**Search among crystals that contain antimony for a given density**

This search covers 8 crystals that contain antimony. It seeks a density of 4.9 g/cm³ (tolerance 0.2 g/cm³) and calculates it with r2SCAN in VASP 6.6.1 for one candidate at a time.

The table gives the known mean atomic mass for every candidate.

| candidate | structure | mean atomic mass (u) |
|---|---|---|
| Al8Sb3As3P2 | P3m1 | 54.24 |
| Zr2Pb4Sb2O13 | Imm2 | 69.66 |
| Al2Ga3Sb5 | C2 | 87.19 |
| Al2GaIn3Sb6 | P31m | 99.89 |
| K2Mg2SbAs | Imma | 53.91 |
| InSb | NiAs type | 118.29 |
| Ga6Sb2AsP3 | Pm | 69.14 |
| NbCoSb | half-Heusler | 91.20 |

Among crystals that contain antimony, a higher mean atomic mass has mostly gone with a higher density in earlier results, and the choice follows this.

Al2GaIn3Sb6 is run first and yields 5.2 g/cm³. That is too high, so a crystal with a lower mean atomic mass is next: Al2Ga3Sb5, at 87.19 u. It gives 5.0 g/cm³. The match to 4.9 g/cm³ identifies this crystal as the one sought. Two runs were made in all.